# Tuning the volume per atom of Si2Ge (P-3m1) by biaxial strain in the (0001) plane

We searched for the biaxial strain in the (0001) plane that brings the volume per atom of Si2Ge (P-3m1) to 20.65 Å³ within 0.06 Å³, calculating each setting with PBEsol in GPAW 26.7.0. The available runs are restricted to -3.6, -2.4, -1.2 and 0 %, and intermediate settings were not computed.

At 0 %, the starting point, the result is 21.00 Å³.

So far the result is too high. Because stretching a crystal usually gives it more volume, the search continued with -2.4 % and obtained 20.22 Å³.

By a linear estimate from the last two results the target lies near -1.1 %, so the next run was at -1.2 %, the closest available, giving 20.61 Å³.

This is within the tolerance, which ends the search after three runs.